# Adjusting share of Sn replaced by Hf to reach a chosen density in Si2GeSn3N8 (Pm)

The task was to determine at which share of Sn replaced by Hf Si2GeSn3N8 (Pm) has a density of 6.7 g/cm³ to within 0.1 g/cm³. I answered it with MACE-MPA-0 runs in MACE. Only the settings 0, 33.3, 66.7 and 100 % are open to me for calculations.

I began with a run at 0 %, which gave 5.1 g/cm³. Because the first result was too low at the extreme setting, only one side of the range is left to search. I took 33.3 % next and obtained 5.7 g/cm³.

The linear estimate from the two latest runs is 89 %. Taking the nearest setting, 100 %, I obtained 6.7 g/cm³. The result lies within the tolerance of the target, so no further runs are needed.